This search looks for the strain along [0001] under uniaxial stress at which the uniaxial stress of Si2GeN4 (R3m) equals -8.8 GPa within 2.0 GPa. Each run is a PET-OMat-S calculation in UPET 0.3.1. The workflow only runs at a fixed set of settings, so I can choose among -3, -1.5, +1.5 and +3 % and no other values.

My first run is at +1.5 % and gives 9.0 GPa. The value so far is too high. Since more stretching needs more tensile stress, I moved to -1.5 %, which gave -9.6 GPa. The value is within the tolerance, which completes the search in two runs. If I interpolate between the runs, exactly -8.8 GPa corresponds to roughly -1.37 %.